## Tuning the minimum direct gap of AlInO3 (R3c) by biaxial strain in the (0001) plane

The question is at which biaxial strain in the (0001) plane the minimum direct gap of AlInO3 (R3c) reaches 2.054 eV, within 0.020 eV. I answer it with PBE calculations in VASP 6.6.1. My runs are limited to -2, -1, 0, +1 and +2 %.

At 0 % the result is 2.279 eV.
This is above the target, but one run alone does not show the trend. The second run, at -2 %, gives 2.440 eV.
A linear estimate from the last two points puts the target near +2.8 %. I ran the closest setting, +2 %, and got 2.068 eV.
This is close enough to the target of 2.054 eV, and the search ends after three runs.

I list the runs here in the sequence in which I carried them out.

```
strain (%)  minimum direct gap (eV)
0                             2.279
-2                            2.440
2                             2.068
```